Sought: the biaxial strain in the (001) plane that gives NaLuO2 (I4_1/amd) a minimum direct gap of 6.837 eV, within 0.020 eV. All runs were made with mBJ in VASP. The structures used here were obtained beforehand by relaxation with PBE. No settings other than 0, +0.75, +1.5 and +2.25 % were considered in the calculations.

At 0 %, the first run yields 6.951 eV. A value that was too high was obtained in the first run, which used one of the two extreme settings. The remaining candidates all lay on one side, and +0.75 % was taken next. The result was 6.879 eV. The last two runs, joined by a straight line, place the target at about +1.19 %. At +1.5 %, the nearest setting available, 6.798 eV is obtained. Although 6.837 eV is bracketed by the results for +0.75 % and +1.5 %, which are neighbouring settings, neither result is close enough to it. No finer setting is available. The best result is 6.798 eV, for +1.5 %, and linear interpolation puts the target at about +1.14 %.